PET-OMAD-S calculations in UPET locate the biaxial strain in the (0001) plane that gives TiCd2SnO6 (R3) a mean nearest-neighbour distance of 2.0304 Å, within 0.0010 Å. We can run calculations only at -2, -1, 0, +1 and +2 %.

A first calculation at 0 % returns 2.0221 Å. The current result is too low, and stretching a crystal usually moves its atoms apart. The search therefore tries +1 % next and obtains 2.0299 Å. That meets the target of 2.0304 Å within the tolerance, and the search stops.